At which biaxial strain in the (001) plane does the volume per atom of Ta3VO10 (Pm) come to 13.53 Å³, within 0.02 Å³? We answer this with r2SCAN calculations in VASP 6.6.1. The available settings are -0.8, 0, +0.8 and +1.6 %. No others can be used.

At 0 %, the first run yields 13.41 Å³.

The value so far is too low. We know that stretching a crystal usually gives it more volume. The next setting is therefore +1.6 %. It gives 13.66 Å³.

Draw a straight line through the last two points. It meets the target near +0.77 %. At +0.8 %, the closest setting, we get 13.53 Å³.

The result is close enough to 13.53 Å³. No further run is needed.